Our question is at what strain along [0001] under uniaxial stress the band gap of Sc2GaInO6 (R3) reaches 3.182 eV, allowing a tolerance of 0.005 eV. To answer it, we run calculations with PBEsol in VASP. Only -3, -2, -1 and 0 % are available as settings for the runs, and any answer must be chosen from among them.

A first run at 0 % gives us 3.288 eV. Since the first run sat at the edge of the available settings and its value was too high, all remaining candidates lie on one side. Of these, -1 % comes next, and it gives 3.265 eV. The value moved toward the target without reaching it, so we take a further step to -3 %. The result is 3.185 eV. The result lies within the tolerance, which means the search is finished. Reaching 3.182 eV took three runs.